This section asks which biaxial strain in the (100) plane gives AlInCu2O4 (Imm2) a minimum direct gap of 1.339 eV, within 0.008 eV, and answers it with r2SCAN calculations in VASP. The structures entering these calculations are those obtained earlier by relaxation with PBE. Calculations can be done at -1, -0.5, 0, +0.5 and +1 % and at no other setting.

The search begins at +0.5 %, with a result of 1.262 eV.

This is too low, and one run does not show which way to go, so a second run is made at −0.5 %. It gives 1.339 eV.

The result lies close enough to 1.339 eV, so the search stops after two runs.